Adjusting biaxial strain in the (001) plane to reach a set in-plane stress for HfVCN (P4/mmm)

Runs with MACE-MPA-0 in MACE are used to locate the biaxial strain in the (001) plane at which the in-plane stress of HfVCN (P4/mmm) equals -5.994 GPa, within 1.000 GPa. Runs can be set up at -2, -1, +1 and +2 %. Intermediate settings are not possible.

The first calculation, at -2 %, yields -13.287 GPa. Value too low at this point. Because more stretching needs more tensile stress, the correction points toward +1 %. Run at +1 %: 5.412 GPa.

The last two runs, joined by a straight line, put the target near -0.8 %. At -1 %, the nearest setting, the result is -6.227 GPa. That meets the target -5.994 GPa within tolerance. Search stopped after three runs.